For InAs (wurtzite), we look for the biaxial strain in the (0001) plane that brings the mean nearest-neighbour distance to 2.67 Å, allowing a deviation of 0.01 Å, and we do so by running revPBE calculations in GPAW. We should keep in mind that runs are possible only at -4.5, -3, -1.5 and 0 %.

We begin at 0 %, where the calculation yields 2.69 Å. So far the result is too high. Physics tells us that stretching a crystal usually moves its atoms apart, and following that hint we move to -3 %, where the value comes out at 2.64 Å. A linear estimate from the last two runs places the target near -1.2 %. The nearest setting we can use is -1.5 %, and there the calculation gives 2.67 Å. Since this is within the tolerance of the target, the search ends at this point.